One of 10 point defects in crystals that contain rhenium is to be identified whose change in volume per atom comes to 3.8 %, within 0.2 %. The candidates are calculated in turn with r2SCAN in GPAW. The distance to the site's neighbours of each candidate is known from earlier calculations and is listed in the following table.

```json
[
  {"candidate": "HfReSi", "crystal structure": "P-62m", "defect": "16.7% Ga", "mean distance to neighbours (Å)": 2.7137},
  {"candidate": "RuRe2B2", "crystal structure": "P4/mbm", "defect": "25% W", "mean distance to neighbours (Å)": 2.6492},
  {"candidate": "ReMo3", "crystal structure": "P4/mmm", "defect": "16.7% Ta", "mean distance to neighbours (Å)": 2.7314},
  {"candidate": "Re3MoTe4S4", "crystal structure": "R3m", "defect": "Br-doped, cell of 24 atoms", "mean distance to neighbours (Å)": 2.5156},
  {"candidate": "ReW", "crystal structure": "Cmmm", "defect": "25% Mn", "mean distance to neighbours (Å)": 2.6925},
  {"candidate": "ReMoTe2S2", "crystal structure": "Imm2", "defect": "25% As", "mean distance to neighbours (Å)": 2.6533},
  {"candidate": "ReB2", "crystal structure": "P6_3/mmc", "defect": "25% Mo", "mean distance to neighbours (Å)": 2.3059},
  {"candidate": "Ti2ReB2", "crystal structure": "P4/mbm", "defect": "25% F", "mean distance to neighbours (Å)": 2.0103},
  {"candidate": "NbReSi", "crystal structure": "P-62m", "defect": "16.7% Ge", "mean distance to neighbours (Å)": 2.5117},
  {"candidate": "BaReO3", "crystal structure": "cubic perovskite", "defect": "25% Bi", "mean distance to neighbours (Å)": 2.2361}
]
```

Earlier results for point defects in crystals that contain rhenium show that those with a larger distance to the site's neighbours mostly have a smaller change in volume per atom. This guides the choice of the next candidate. The search begins with ReB2 with 25% Mo. Its change in volume per atom is 1.1 %. This is too low, so a crystal with a smaller distance to the site's neighbours is taken next: Ti2ReB2 with 25% F, with a distance to the site's neighbours of 2.0103 Å. It gives 3.9 %. Since this crystal matches the target of 3.8 %, the search concludes with it.